The task is to find, among 15 point defects in crystals that contain gallium, a crystal with a defect formation energy of 4.51 eV, give or take 0.20 eV. We compute the candidates one by one with r2SCAN in VASP. Here is the maximum shift of a host atom of each candidate, taken from earlier calculations.

```
candidate	crystal structure	defect	max. shift of a host atom (Å)
Al3Ga2As5	R3m	As-on-Ga antisite (site 2 of 2), cell of 30 atoms	0.2
Al2GaN3	P-3m1	N interstitial, cell of 25 atoms	0.6
GaIn3AsN3	P3m1	N vacancy (next to 4 In), cell of 31 atoms	0.7
LiGa2Pd	Heusler	Li vacancy, cell of 31 atoms	0.1
ScTaGa2Pt2	Pmc2_1	Pt vacancy (4-fold site), cell of 23 atoms	1.0
GaIn4As5	R3m	As vacancy (site 5 of 5), cell of 29 atoms	0.4
GaAlP2	Cm	P vacancy (site 2 of 6), cell of 35 atoms	0.3
Al3Ga2Sb5	Imm2	Al-on-Ga antisite, cell of 30 atoms	0.0
AlGa2In2As5	Cm	Al-on-Ga antisite (site 2 of 2), cell of 30 atoms	0.0
GaCuO2	P6_3/mmc	Ga-on-Cu antisite, cell of 32 atoms	0.1
AlGa2InSb4	Cm	Ga-on-Al antisite, cell of 32 atoms	0.0
AlGaAg2S4	I-4	Ga vacancy, cell of 31 atoms	0.3
AlGaInAs3	P3m1	As-on-In antisite, cell of 24 atoms	0.1
Sc3Al4GaN8	Cm	Al vacancy (site 1 of 4), cell of 31 atoms	1.0
Ga2BiSe4	P4/nnc	Ga interstitial, cell of 29 atoms	0.0
```

We use a trend from earlier results for point defects in crystals that contain gallium: where the maximum shift of a host atom is larger, the defect formation energy is mostly higher.

1. For the Al-on-Ga antisite in Al3Ga2Sb5, the first candidate, the defect formation energy is -0.05 eV.
2. Too low. Next is the N interstitial in Al2GaN3, whose maximum shift of a host atom is larger, at 0.6 Å. The result is 5.38 eV.
3. Fitting a straight line to the last two results points to about 0.5 Å in maximum shift of a host atom. Among those left, the As vacancy in GaIn4As5 is nearest with 0.4 Å. Its result is 2.66 eV.

Summary: no hit. Expected maximum shift of a host atom: between 0.4 Å and 0.6 Å, based on the results and the search rule. Untried candidates in that range: none. Closest result: the N interstitial in Al2GaN3, with 5.38 eV.